Tuning the density of ScAuGe (P6_3mc) by pressure

The aim was to find the pressure at which ScAuGe (P6_3mc) attained a density of 10.102 g/cm³ within 0.060 g/cm³. Calculations were performed with PET-MAD-S 1.6 in UPET. Only the settings 0, 5, 10 and 15 GPa were available for the calculations.

The starting point was 0 GPa, with a result of 9.325 g/cm³. The result was too low, so the next setting was taken on the side indicated by the relation that pressure raises the density. 5 GPa was then calculated, giving 9.762 g/cm³. A linear estimate from the last two runs placed the target near 8.9 GPa. The run at 10 GPa, the closest available setting, yielded 10.138 g/cm³. This value fell within the tolerance, so the search was concluded after three runs.